**A numerical search through crystals that contain phosphorus for a wanted effective electron mass**

I want to find, among 12 crystals that contain phosphorus, one with an effective electron mass of 0.454 mₑ, within 0.010 mₑ. I compute the candidates one after another with AM05 in VASP 6.6.1. Known values of the band gap, from earlier calculations, for each candidate:

```
candidate           band gap (eV)
Ga2CuPS2 (I-4m2)              0.5
LiPN2 (I-42d)                 3.7
GaBPN (P3m1)                  0.5
CaZnPI (R3m)                  1.5
B3P2N (Imm2)                  0.6
AlGa2InSb2AsP (Cm)            0.4
InPS4 (I-4)                   2.5
GaInP2 (P-4m2)                1.0
AlB2PN2 (I-4m2)               0.8
Al3InSb2AsP (Cm)              0.8
B3PN2 (Imm2)                  0.4
AlGaInP3 (P3m1)               1.1
```

Among crystals that contain phosphorus, a larger band gap has mostly gone with a larger effective electron mass in earlier results. I let this guide my choice.

1. For the first candidate, Al3InSb2AsP, the result is 0.272 mₑ.
2. The value is below the target. I move to InPS4, whose band gap is larger (2.5 eV), and obtain 0.411 mₑ.
3. The last value is too low. I continue with LiPN2, whose band gap of 3.7 eV is larger, and get 0.449 mₑ.

With this crystal the target is met, and I end the search after three runs.